At which share of In replaced by Al does the lattice parameter a of In2O3 (R-3c) reach 5.6211 Å, within 0.0400 Å? We answered this with calculations using RPBE in GPAW 26.7.0. Calculations are available only at 0, 25, 50, 75 and 100 %, so the answer is limited to these settings.

The first run, at 75 %, gives 5.0484 Å. That falls short of the target. To learn which way to move, we ran a second calculation at 50 %, with a result of 5.2370 Å.

The change was in the right direction but too small, and the next run, at 0 %, goes further. It gives 5.6085 Å. With this the target of 5.6211 Å is met within the tolerance, and the search is complete.